# Screening crystals that contain silicon for a target band gap

The search covers 11 crystals that contain silicon, looking for one with a band gap of 0.684 eV, within 0.100 eV. Each candidate is calculated separately with MS2 in GPAW. All geometries had first been relaxed with PBEsol, a different method from the one used here.

The mean atomic masses of all candidates are known from the start:

| candidate | mean atomic mass (u) |
|---|---|
| LuCu2Si2 (I4/mmm) | 71.65 |
| SiGe2Pb (R3m) | 95.14 |
| SnSiO4 (P-4m2) | 35.13 |
| Ru2SiGe (P2_1) | 75.71 |
| Ni3PdSi3Ge (Pm) | 54.92 |
| Si3Ge5SnPb (P1) | 77.33 |
| SiGe (R-3m) | 50.36 |
| HfSiGeSnO8 (I-4m2) | 43.83 |
| Si4GeC (P3m1) | 32.83 |
| SiGeO4 (Cmmm) | 27.45 |
| Si3Ge3N8 (P-6) | 29.59 |

Earlier results for crystals that contain silicon show that those with a higher mean atomic mass mostly have a smaller band gap. This guides the choice of the next candidate.

The first candidate is Ni3PdSi3Ge, with a band gap of 0.000 eV. The value is below the target, so the next choice is HfSiGeSnO8, with a lower mean atomic mass of 43.83 u, and it gives 2.725 eV. If the last two results are joined by a straight line, the target falls at a mean atomic mass of roughly 52.14 u. Of the remaining crystals, SiGe (50.36 u) is nearest, and it yields 0.726 eV. This crystal meets the target, and the search stops here.